# Tuning the volume per atom of Sc2PCl3 (P4/mmm) by strain along [110] under uniaxial stress

The task is to find the strain along [110] under uniaxial stress at which the volume per atom of Sc2PCl3 (P4/mmm) reaches 23.053 Å³, within 0.030 Å³. This is determined by calculations with PET-MAD-S 1.6 in UPET 0.3.1. Calculations are available only at the following settings: -1.5, 0, +1.5 and +3 %.

The first run, at 0 %, gives 22.865 Å³.

So far the value is too low. It is known that stretching a crystal usually gives it more volume. The next setting is therefore +3 %, which gives 23.271 Å³.

The linear estimate is +1.4 %. The next run is therefore at +1.5 %, and it gives 23.064 Å³.

The deviation from the target is within the tolerance, which ends the search.